### The maximum zone-centre phonon frequency without LO shift of crystals of space group I4mm that contain germanium and the search for a target value

Among 13 crystals of space group I4mm that contain germanium, the one with a maximum zone-centre phonon frequency without LO shift of 220 cm⁻¹, within 10 cm⁻¹, is sought. The maximum zone-centre phonon frequency without LO shift is calculated for one candidate at a time, with r2SCAN in the unnamed plane-wave code. The volume per atom of each candidate is known from earlier calculations. The values are listed below.

```
candidate,volume per atom (Å³)
SrAgGe3,22.0
HfTiGe2O6,13.2
HfTi3Ge2,17.0
LaIrGe3,20.0
MoSiGe,14.2
WSiGe,14.2
SrAuGe3,21.7
GePb3O4,19.2
Ti3TaGe2,16.1
Ti3NbGe2,16.3
TiWGe,15.5
SrCuGe3,19.9
ZrTi3Ge2,17.2
```

It has been found for crystals of space group I4mm that contain germanium that, where the volume per atom is larger, the maximum zone-centre phonon frequency without LO shift is mostly lower. This guides the search.

A first calculation is made for MoSiGe. It gives 366 cm⁻¹. Too high a value is found. Next comes Ti3NbGe2, whose volume per atom is larger, at 16.3 Å³. The result is 362 cm⁻¹. This is too high. So a crystal with a larger volume per atom is taken next: GePb3O4, with 19.2 Å³. It gives 519 cm⁻¹. Against the rule of thumb, GePb3O4 led away from the target. Clearly, the volume per atom does not decide everything. Further candidates are tried. Being too high, this result points to a crystal with a larger volume per atom. The choice falls on SrAgGe3 (22.0 Å³), which yields 207 cm⁻¹. The last two results are joined by a straight line. It meets the target near a volume per atom of 21.9 Å³. So SrAuGe3 is taken, at 21.7 Å³, and gives 220 cm⁻¹. The target is met by SrAuGe3, with 220 cm⁻¹. In all, five runs were made.